Find one of 11 crystals of space group P-62m that contain titanium whose maximum zone-centre phonon frequency without LO shift is 278.36 cm⁻¹, within 9.00 cm⁻¹. You compute the candidates one after another using PBEsol in the unnamed code. For each candidate we already know the bulk modulus from previous calculations, as the table shows.

```
candidate	bulk modulus (GPa)
HfTiSi	153
TiNiGe	175
ScTi5	104
Ti3Ta3SiGe2	186
TiTaGe	182
Ti3In3Ir2	153
TiNbSi	181
TiNbGe	173
TiTaSi	191
TiVGe	159
ZrTiSi	146
```

Among crystals of space group P-62m that contain titanium, those with a higher bulk modulus mostly have a higher maximum zone-centre phonon frequency without LO shift in earlier results, and this guides our choice.

1. For Ti3Ta3SiGe2, the first candidate, you obtain 496.96 cm⁻¹.
2. To bring the value down, you take ScTi5, with a lower bulk modulus (104 GPa), and obtain 276.10 cm⁻¹.

The value is close enough to 278.36 cm⁻¹, so this crystal is the answer.